It is to be determined at which biaxial strain in the (001) plane a strain normal to the plane of 0.6 % ± 0.1 % is obtained for SiGe (P2_1/m). MACE-MPA-0 calculations are run in MACE for this. Runs may be carried out at -2, -1, +1 and +2 %, and at no other settings.

A starting run at +1 % yields -0.6 %. Because a crystal that is stretched in a plane usually gets thinner across it, a value that is too low indicates on which side the next setting should lie. The setting -2 % was taken and yielded 1.3 %.

From a straight line through the last two results, the target is expected near -0.9 %. The run is made at -1 % and gives 0.6 %. This result is accepted, as it falls within the tolerance of the target. The search required three runs.